The question is at which biaxial strain in the (0001) plane the volume per atom of MgZnO2 (P3m1) reaches 11.995 Å³, within 0.009 Å³. Calculations with r2SCAN in the unnamed code answer it. Runs are available only at the following settings: 0, +1, +2 and +3 %.

The first run, at 0 %, gives 11.810 Å³. The result up to now is too low. The relevant fact is that stretching a crystal usually gives it more volume. This points toward +1 %. At +1 % the value is 11.904 Å³. By a linear estimate, the target lies near +2.0 %. The next run uses +2 %, which is nearest. It gives 11.973 Å³. The trend is right but incomplete. The run at +3 %, further along, gives 11.995 Å³. This lies within the tolerance, and the search ends.